Task: find the strain along [0001] under uniaxial stress at which GaInO3 (P6_3/mmc) has a uniaxial stress of 1.689 GPa, give or take 0.300 GPa. Each run uses PBEsol in VASP. The available settings are -1.6, -0.8, +0.8 and +1.6 %. No others can be run.

At +1.6 %, the starting point, the value is 3.147 GPa. The current value is too high. It is known that more stretching needs more tensile stress. This points towards -0.8 %, which gives -1.555 GPa.

A linear estimate from the last two points puts the target near +0.86 %. We run at +0.8 %, the closest setting on offer, and get 1.562 GPa. This is within the tolerance, so the search ends.